Crystals of four elements: locating a crystal with a prescribed formation energy

From 11 crystals of four elements, a crystal with a formation energy of -2.92 eV/atom, within 0.09 eV/atom, was sought. Each candidate was calculated individually with LDA in SIESTA.

Previously calculated values of the mean nearest-neighbour distance for the candidates are summarised below.

| candidate | structure | mean nearest-neighbour distance (Å) |
|---|---|---|
| Y2GaInN4 | P2/m | 2.282 |
| TiMoCN | Cm | 2.018 |
| CoPdSiGe | P4mm | 2.361 |
| Al4AsPN2 | Imm2 | 2.095 |
| ZnHg2TeSe2 | Immm | 2.755 |
| AlIn2AsP2 | Cm | 2.435 |
| Sc2PbB2O7 | R32 | 1.595 |
| HfCo2MoSi2 | Pmn2_1 | 2.360 |
| Ba2BiSbO6 | C2/m | 2.175 |
| AlGaSbP | Pmm2 | 2.453 |
| BiSbTe2Se | R3m | 3.015 |

For crystals of four elements, previous results indicated that a larger mean nearest-neighbour distance was mostly accompanied by a higher formation energy. This trend was used to choose the next candidate.

1. For CoPdSiGe, the first crystal calculated, the result was -0.36 eV/atom.
2. The next candidate, Sc2PbB2O7, was chosen for its smaller mean nearest-neighbour distance of 1.595 Å, because the previous value was too high. It gave -2.97 eV/atom.

This value agreed with the target of -2.92 eV/atom within the tolerance, and the crystal was taken as the one sought.